# Finding the pressure that gives LiC (Immm) a chosen lattice parameter c

At what pressure does the lattice parameter c of LiC (Immm) reach 5.070 Å, within 0.010 Å? Calculations with PET-OMat-S+D3(BJ) in UPET 0.3.1 answer this. Calculations can be done for 0, 2, 4 and 8 GPa and for no other setting.

The first run, at 0 GPa, gives 5.222 Å.

The result is too high, and pressure usually shortens the lattice parameters. So 4 GPa is the next setting. It yields 5.076 Å. The target is met at 4 GPa, with 5.076 Å. That took two runs in total.